The question addressed here is at which share of N replaced by C the lattice parameter c of TaNbN2 (Pmm2) equals 5.148 Å to within 0.002 Å. Calculations with PET-OMat-S in UPET are used to answer it. The available runs are restricted to the settings 0, 6.25, 12.5 and 25 %.

Starting at 25 %, the calculation returns 5.171 Å. Because the initial run was made at the extreme setting and its value was too high, the search could continue in one direction only. At 6.25 % the value is 5.148 Å. With 5.148 Å at 6.25 %, the target of 5.148 Å is met. In total, two runs were needed.